Aim of this series: pick out, from 11 crystals of two elements, a crystal with a band gap of 5.885 eV within 0.200 eV, calculating one candidate at a time with PBE+D3(BJ) in VASP 6.6.1. The calculations started from structures already relaxed with PBEsol. Before the runs, the mean atomic mass of all candidates was available, as follows.

```
candidate,mean atomic mass (u)
La3Si7 (Cmmm),61.3
BeO (P4_2/mnm),12.5
SiSn9 (R3m),109.6
SiO2 (P3_221),20.0
CuCl (wurtzite),49.5
GeO2 (C222_1),34.9
CsI (CsCl type),129.9
CuSe (P6_3/mmc),71.3
SnPb (F222),163.0
Bi2O3 (R-3c),93.2
Ag4Te3 (R-3m),116.3
```

Among crystals of two elements, a higher mean atomic mass had mostly gone with a smaller band gap in earlier results. The search was steered by this.

The first crystal calculated was Bi2O3, with a result of 2.064 eV. Since the value was too low, the next candidate needed a lower mean atomic mass. SiO2, at 20.0 u, was run and gave 5.836 eV. The value fell within the tolerance, so the search ended with this crystal.